# Search of crystals that contain hafnium for a set value of mean nearest-neighbour distance

A mean nearest-neighbour distance of 2.75 Å, to within 0.03 Å, is sought among 15 crystals that contain hafnium. Each candidate in turn is calculated with SevenNet-l3i5+D3(BJ) in SevenNet. Known values of mean atomic mass for the candidates are as follows.

| candidate | structure | mean atomic mass (u) |
|---|---|---|
| HfZn2SnO6 | Cm | 52.40 |
| BaLa2HfO6 | P2_1/c | 68.96 |
| MgHf2ZnO6 | Pmc2_1 | 54.27 |
| HfRhBi | half-Heusler | 163.46 |
| Zr3HfS8 | R-3m | 59.05 |
| HfTiCl8 | P2 | 51.00 |
| BaSr2Hf4PbO12 | P4/mmm | 71.29 |
| HfSeS | C2/m | 96.51 |
| HfTiSi2O8 | I-4m2 | 34.21 |
| MgHfTiO5 | C2/m | 41.33 |
| HfPbO3 | P4mm | 86.74 |
| HfO2 | Fd-3m | 70.16 |
| Hf3TiO8 | I-42m | 59.28 |
| ZrHfTiSnO8 | P2 | 47.02 |
| HfZn2PbO6 | R3 | 61.24 |

Among crystals that contain hafnium, a higher mean atomic mass has mostly gone with a larger mean nearest-neighbour distance in earlier results, and the choice of candidates is guided by this. The search starts with Zr3HfS8, which gives 2.55 Å. This is too low, so the next candidate has a higher mean atomic mass: BaSr2Hf4PbO12, with 71.29 u. It gives 2.23 Å. The result for BaSr2Hf4PbO12 moved away from the target, against the rule of thumb, so mean atomic mass is not all that counts. The search continues. Since the result falls short of the target, HfSeS is chosen next for its higher mean atomic mass of 96.51 u. Its value is 2.58 Å. Too low, so the search moves to a higher mean atomic mass. HfRhBi, at 163.46 u, yields 2.76 Å. Being within the tolerance, this crystal satisfies the search, and no further candidates are examined.